This section describes a search among 9 crystals that contain tin for a band gap of 0.625 eV, with a tolerance of 0.070 eV. Calculations are performed with PBEsol in Quantum ESPRESSO, one candidate at a time. The geometries are those obtained from an earlier relaxation with PBE. For all candidates, the mean atomic mass is available in advance, as listed below.

| candidate | structure | mean atomic mass (u) |
|---|---|---|
| Cu2ZnSnSe4 | I-4 | 78 |
| SnC | zinc blende | 65 |
| SrSnSe2 | R-3m | 91 |
| InSn | P4/nmm | 117 |
| Sn3P4 | P6_3/m | 69 |
| SnO2 | P3_221 | 50 |
| BaSrMnSnO6 | P3m1 | 49 |
| Hf3SnO8 | C2/m | 65 |
| Ni3Sn | P6_3/mmc | 74 |

Among crystals that contain tin, earlier results show that the band gap is mostly smaller where the mean atomic mass is higher. The candidates are chosen with this in mind. The calculation of Cu2ZnSnSe4 is carried out first and gives 0.000 eV. A lower mean atomic mass is sought in the next candidate because the last result lies below the target. This leads to SnC, with 65 u, which gives 0.625 eV. The target is thereby met within the tolerance, and this crystal is taken as the one looked for.